Search for a prescribed longitudinal speed of sound among crystals of space group Cm

Among 16 crystals of space group Cm, we seek one with a longitudinal speed of sound of 6.2 km/s ± 0.2 km/s, computing candidates in turn with PET-MAD-S 1.6 using UPET 0.3.1.

Earlier calculations give the volume per atom of each candidate:

```
candidate,volume per atom (Å³)
Nb2AsP,16.8
Ga5SbAs3P,23.4
Be6TeS5,15.6
Al4SbAs2P,23.8
YAl3Ga2N6,11.9
GaIn4Sb3P2,29.7
Y5GaN6,16.3
SiGe4C7,12.1
Si4SnC5,11.4
AlIn4Sb3As2,31.0
In6PN5,17.0
Mg4Te3S,30.6
TaNbW2S5O3,16.0
Hg4Te2SeS,31.6
Sr2Pb2Bi2AsCl3,31.9
Si3Ge4Pb,23.7
```

The choice is guided by earlier results for crystals of space group Cm: those with a larger volume per atom mostly have a lower longitudinal speed of sound. First, AlIn4Sb3As2 is calculated: 3.9 km/s. Since the value lies below the target, we turn to Ga5SbAs3P, whose volume per atom is smaller at 23.4 Å³. It gives 4.7 km/s. This is too low, so a crystal with a smaller volume per atom follows: In6PN5 (17.0 Å³), giving 5.3 km/s. Too low. A smaller volume per atom is needed, so SiGe4C7 (volume per atom 12.1 Å³) is calculated, giving 6.6 km/s. Too high. A larger volume per atom is needed, so Be6TeS5 (volume per atom 15.6 Å³) is calculated, giving 7.5 km/s. The step to Be6TeS5 went the wrong way, showing that the volume per atom is not all that counts. We continue. To lower the result, the next candidate has a larger volume per atom: Y5GaN6 at 16.3 Å³, yielding 6.1 km/s. With this result, the crystal matching 6.2 km/s is found.